## Which biaxial strain in the (001) plane gives Zn5SeS4 (I-4m2) the wanted mean nearest-neighbour distance

Runs with optB88-vdW in SIESTA determine at which biaxial strain in the (001) plane the mean nearest-neighbour distance of Zn5SeS4 (I-4m2) equals 2.391 Å, within 0.001 Å. Only the settings -2.4, -1.2, 0, +1.2 and +2.4 % are available for runs.

The search begins at −1.2 %, with a result of 2.377 Å. Because stretching a crystal usually moves its atoms apart, a result that is too low points to 0 % as the next setting. That run gives 2.384 Å. From a linear estimate on the last two points, the target lies at about +1.2 %. The run at the nearest setting, +1.2 %, gives 2.391 Å. That is within the tolerance, which ends the search after three runs.